# Search over biaxial strain in the (001) plane for a target strain normal to the plane of Ti2N (I4_1/amd)

Task: find the biaxial strain in the (001) plane at which Ti2N (I4_1/amd) has a strain normal to the plane of 0.455 % ± 0.090 %, using PBE in VASP. No setting other than -1.6, -0.8, +0.8 and +1.6 % can be run.

At +1.6 %, the first result is -0.951 %. So far the result is too low, and a crystal that is stretched in a plane usually gets thinner across it. The search therefore moves to -0.8 % and obtains 0.469 %.

That meets the target 0.455 % within the tolerance. Search complete after two runs. Between the runs, interpolation gives about -0.776 % for a value of exactly 0.455 %.